A search among films that contain germanium for a given surface energy

To find a crystal among 10 films that contain germanium whose surface energy equals 0.613 J/m² within 0.030 J/m², we calculated the surface energy candidate by candidate using SevenNet-0+D3(BJ) in SevenNet.

Values of the mean nearest-neighbour distance for all candidates are available from earlier calculations and are listed below.

\begin{tabular}{lrrr}
\hline
candidate & crystal structure & film & mean nearest-neighbour distance (Å) \\
\hline
SiGeN2O(100) & P2\_1 & 19.3 Å & 1.694 \\
HfGeO4(010) & Cmmm & 10.0 Å & 1.945 \\
SiGeO4(100) & Pmn2\_1 & 8.4 Å & 1.763 \\
Al2SiGeO7(010) & Cm & 7.8 Å & 1.727 \\
Ca4SiGe(101) & P4/mmm & 12.3 Å & 3.053 \\
LiGeBO4(100) & I-4 & 4.5 Å & 1.577 \\
GeSnO4(100) & P-42\_1m & 6.9 Å & 1.905 \\
Mg6SiGe2(100) & Immm & 9.1 Å & 2.712 \\
Si3GeO8(100) & Cmmm & 9.1 Å & 1.756 \\
GeO2(0001) & P3\_221 & 5.7 Å & 1.710 \\
\hline
\end{tabular}

Earlier results for films that contain germanium show that those with a larger mean nearest-neighbour distance mostly have a lower surface energy, and this trend guided the choice among the candidates. The initial calculation, for SiGeN2O(100), gives 1.833 J/m². The value exceeds the target, and we therefore selected Ca4SiGe(101), whose mean nearest-neighbour distance of 3.053 Å is larger. Its calculation gives 0.596 J/m². This candidate is accordingly the crystal in question, which brought the search to an end.